On the thickness of a film with (11-20) faces required for a given ionisation energy of AlInAs2 (P3m1)

This problem asks for the thickness of a film with (11-20) faces that brings the ionisation energy of AlInAs2 (P3m1) to 5.61 eV, within 0.03 eV. Each run is an LDA calculation in PySCF. The crystal structures had been relaxed with HSE06 before these calculations. Calculations can be carried out only at the following settings: 4.1, 8.3, 12.4 and 16.6 Å.

The search begins at 12.4 Å, where the result is 5.16 eV. The value is too low, and with only one run the direction is undetermined. The second run, at 8.3 Å, gives 5.39 eV. The last step was in the right direction but not large enough, and the next run, at 4.1 Å, gives 5.60 eV. This is within the tolerance, and the search ends here.